## Pressure and the lattice parameter a of GeTe (R3m)

This section asks one question. What pressure gives GeTe (R3m) a lattice parameter a of 4.135 Å, within 0.004 Å? Runs with PBE in GPAW 26.7.0 settle it. Only the settings 0, 1, 2 and 4 GPa are available for runs.

The search begins at 0 GPa, with a result of 4.219 Å. The value so far is too high. It is known that pressure usually shortens the lattice parameters. The next run therefore used 2 GPa and gave 4.174 Å. The last two runs define a straight line. It meets the target near 3.7 GPa. The nearest setting we can use is 4 GPa, which gives 4.134 Å. This is close enough to the target of 4.135 Å. The search stops here.